## The density of states near the Fermi level of crystals that contain cobalt and the choice of a crystal

A density of states near the Fermi level of 1.068 states/eV per atom, within 0.020 states/eV per atom, is sought among 10 crystals that contain cobalt, calculating the candidates one by one with WC in SIESTA. Structural relaxation had been carried out separately, with PBEsol. The candidates and their known mean atomic mass are these:

| candidate | structure | mean atomic mass (u) |
|---|---|---|
| HfCoNi2Si4 | Pm | 58 |
| VAlCo2 | Heusler | 49 |
| Co2C | Pnnm | 43 |
| Co3Rh | P-6m2 | 70 |
| CoCuSi2 | Pmc2_1 | 45 |
| HfMnCo | Imma | 97 |
| Mn3Co3AsP2 | P-6 | 53 |
| CoNi | R-3m | 59 |
| Li2Mg4CoAu | R-3m | 46 |
| CrCoGe | P6_3/mmc | 61 |

Earlier results for crystals that contain cobalt show that those with a higher mean atomic mass mostly have a higher density of states near the Fermi level. The choice of candidate follows this rule.

1. First, Li2Mg4CoAu is calculated, giving 0.527 states/eV per atom.
2. Since the result is too low, Co3Rh is taken next, with its higher mean atomic mass of 70 u. It gives 1.063 states/eV per atom.

The result meets the target of 1.068 states/eV per atom within the tolerance, so this is the crystal sought.